Tuning the effective electron mass of Cs2PdBiAs (Amm2) by share of Cs replaced by Rb

To determine the share of Cs replaced by Rb that gives Cs2PdBiAs (Amm2) an effective electron mass of 0.227 mₑ (within 0.005 mₑ), I performed calculations with PBE in VASP 6.6.1. The available data are limited to the settings 0, 25, 50, 75 and 100 %.

The run at 0 %, with which I began, gives 0.308 mₑ. I began at one end of the range of settings, and the result there was too high. All remaining candidates lie on the opposite side, so the second run uses 50 %. It gives 0.248 mₑ. A straight line through the last two runs reaches the target at about 68 %. The nearest available setting is 75 %, and there I obtain 0.227 mₑ. With this result inside the tolerance, no further runs are needed. The search took three runs.